For GeSnBi4Te8 (single layer), the strain along the line at right angles to a shortest lattice vector under uniaxial stress is varied until the film height equals 11.217 Å within 0.007 Å. Each run uses PBE in VASP. The settings at which a run can be performed are 0, +0.75, +1.5 and +3 %, and no intermediate values are available.

A first calculation at +1.5 % gives 11.149 Å. Since the value is too low and its dependence on the setting is not yet known, a second run is made at +0.75 %. It gives 11.181 Å. A straight line through the two latest results gives about -0.09 %. The nearest setting that can be used is 0 %. It gives 11.217 Å. With this result inside the tolerance of the target, the search is complete.